At which pressure does the minimum direct gap of KNO3 (R3m) hit 2.939 eV, within 0.007 eV? We find out by running PBEsol calculations in CP2K 2026.2. We can run the calculations at 0, 4, 8 and 16 GPa and at no other settings.

First up is 0 GPa, giving 2.972 eV.

Run one was already at the end of the range, and the value was too high. That leaves one direction to go, so the next run used 4 GPa. Result: 2.941 eV. That result is within the tolerance, which wraps up the search after two runs.